The goal is the biaxial strain in the (010) plane at which Si3GeO8 (C2/m) has a band gap of 6.704 eV, to within 0.020 eV. Runs use GLLB-SC in GPAW. The crystal structures were relaxed beforehand with r2SCAN. Runs are restricted to -1, 0, +1 and +2 %, and no other settings can be requested.

Starting at 0 %, the result is 6.553 eV. The result lies below the target. To find the direction, a second run at +1 % follows, giving 6.427 eV.

A straight line through the last two runs reaches the target at about -1.2 %. The nearest available setting is -1 %, which gives 6.692 eV. That is close enough to the target of 6.704 eV, and no further runs are needed.